## A search for a given formation energy among crystals of space group I-42m

Using MACE with MACE-MPA-0, candidates from 12 crystals of space group I-42m are calculated one by one until the formation energy matches -1.50 eV/atom within 0.10 eV/atom. Known from earlier calculations, the volume per atom of each candidate is given in the following table.

```
candidate   volume per atom (Å³)
LaScAl2O6                 10.450
Al4GeSb2Te                28.575
KHf2SbO6                  13.631
CaIn2Se4                  32.885
RbScTi2O6                 11.554
ZrSi2GeO8                 10.266
CaRu2PbO6                 12.347
CaHfAl2O6                 10.018
W3P                       14.646
KLaSn2O6                  13.644
SrMgTi2O6                 11.368
Pd4Se3O                   19.058
```

The choice is guided by earlier results for crystals of space group I-42m, where a higher formation energy is mostly found together with a larger volume per atom.

First, CaIn2Se4 is calculated, giving -0.90 eV/atom. Since the result is too high, we pick a crystal with a smaller volume per atom, namely Pd4Se3O (19.058 Å³), and get -0.33 eV/atom. Against the rule of thumb, Pd4Se3O takes the result further from the target. Clearly volume per atom is not the only factor, and the search continues. Since the result is too high, we pick a crystal with a smaller volume per atom, namely CaRu2PbO6 (12.347 Å³), and get -1.48 eV/atom. The search among the candidates therefore ends with this crystal, whose result lies within the tolerance.